### Locating the biaxial strain in the (110) plane that yields a desired mean nearest-neighbour distance for AlNi (CsCl type)

The aim is a mean nearest-neighbour distance of 2.43 Å (tolerance 0.01 Å) for AlNi (CsCl type), to be reached by varying the biaxial strain in the (110) plane. Calculations use PBE in Quantum ESPRESSO. Only the settings -3, -2, -1 and 0 % are admissible for the calculations.

A first calculation at 0 % returns 2.51 Å.

-2 % is chosen next because the value is too high and stretching a crystal usually moves its atoms apart. This run gives 2.46 Å.

Drawing a straight line through the last two results points to about -3.2 %. The run at -3 %, closest to this, gives 2.43 Å.

This meets the target: at -3 %, the result is 2.43 Å, after three runs.